Setting the minimum direct gap of YGaIn2N4 (Pm) by strain along [001] under uniaxial stress

Target: a minimum direct gap of 1.14 eV for YGaIn2N4 (Pm), to within 0.01 eV, by varying the strain along [001] under uniaxial stress. Calculations were done with r2SCAN in VASP 6.6.1. Only -2, -1, 0, +1 and +2 % can be used as settings for the runs.

Starting at 0 %, we obtain 1.08 eV. The value lies below the target, so a second point at +2 % was calculated to fix the direction. It gives 1.00 eV. This went in the wrong direction. Turning to the other side, the run at -1 % gives 1.11 eV. Drawing a straight line through the last two results suggests about -1.8 %. The nearest setting we can use is -2 %, giving 1.14 eV. That meets the tolerance, and the search finishes after four runs.